# Selecting among crystals that contain tellurium by their band gap

This page records a search among 13 crystals that contain tellurium for a band gap of 1.9 eV (tolerance 0.1 eV). Each candidate was calculated individually with EV93 as implemented in VASP. The geometries were taken from an earlier relaxation performed with r2SCAN. Each candidate is listed below together with its known mean atomic mass.

```
candidate     structure  mean atomic mass (u)
Tl2TeS4            I4/m                 94.94
In2TeS4            I4/m                 69.35
Bi2TeO6            Cmce                 71.28
Cd4HgTe3Se2         R3m                119.10
Ga2CuAgTe3Se         Pc                 96.58
InTlTeS4            I-4                 82.15
ZnCuAgSnTe4        Aem2                108.24
CdCu2SnTe4        I-42m                108.58
ZnCuAgSnTe4        Ama2                108.24
Zn2CdTe3           P3m1                104.33
Zn2CdHgTe4          R3m                119.27
CdCu2SnTe4         Aem2                108.58
CdCu2SnTe4           P1                108.58
```

In earlier results for crystals that contain tellurium, crystals with a higher mean atomic mass have mostly shown a smaller band gap. This observation is used to choose among the candidates.

1. For Zn2CdTe3, the first candidate, the calculated band gap is 1.4 eV.
2. The value lies below the target. Tl2TeS4, whose mean atomic mass is lower at 94.94 u, is therefore calculated next and gives 1.2 eV.
3. The result for Tl2TeS4 does not follow the expected trend and moves away from the target. The mean atomic mass is therefore only a partial guide, and further candidates are considered. As the result falls short of the target, the search moves to a lower mean atomic mass. The next candidate, Bi2TeO6 (71.28 u), yields 1.8 eV.

Since the value is within the tolerance, this crystal is identified as the one sought, and no further candidates need to be examined.